The task is to determine the strain along [100] under uniaxial stress that brings the volume per atom of In4SeS5 (C2) to 22.510 Å³ ± 0.005 Å³, by calculations with PET-OMAD-S in UPET 0.3.1. Runs can be performed at -0.5, 0, +0.5 and +1 % and at no other settings.

A first calculation at 0 % yields 22.543 Å³.

It is established that stretching a crystal usually gives it more volume. With the value so far too high, the search continues at −0.5 %. The result is 22.512 Å³.

The search ends here, after two runs. The result is within the tolerance.